### Which biaxial strain in the (0001) plane gives KYS2 (R-3m) the mean nearest-neighbour distance we want

Take KYS2 (R-3m). Which biaxial strain in the (0001) plane gives it a mean nearest-neighbour distance of 2.8985 Å, to within 0.0030 Å? We'll find out by running PET-OMat-S in UPET. The choices are -3, -1.5, 0, +1.5 and +3 %. Those are the only settings we can run.

The first run is at 0 %, and it gives 2.8804 Å. So far the value is too low. We know that stretching a crystal usually moves its atoms apart. So the next setting is +3 %. It gives 2.9159 Å.

A linear estimate from the last two runs says about +1.5 %. Closest available is +1.5 %. It gives 2.8980 Å. That is inside the tolerance. We end the search after three runs.

To sum up, here are all the runs in the order we made them.

```
strain (%)  mean nearest-neighbour distance (Å)
0                                        2.8804
3                                        2.9159
1.5                                      2.8980
```